For CaS (rock salt), we are looking for the share of Ca replaced by Ba that gives a volume per atom of 31.4 Å³ within 0.5 Å³. Each run is a PBE calculation in Quantum ESPRESSO. The available settings are 0, 25, 50, 75 and 100 %, and nothing in between can be run.

Starting from 50 %, we get 28.9 Å³. Too low so far. To see which way the value moves, we ran a second point at 25 % and got 26.3 Å³. Drawing a straight line through the last two results puts the target near 74 %. We ran the closest available setting, 75 %, and got 31.3 Å³. This is close enough to the target of 31.4 Å³, and we stop after three runs.

For reference, the full set of runs follows in the order they were carried out.

```
share replaced (%)  volume per atom (Å³)
50                                  28.9
25                                  26.3
75                                  31.3
```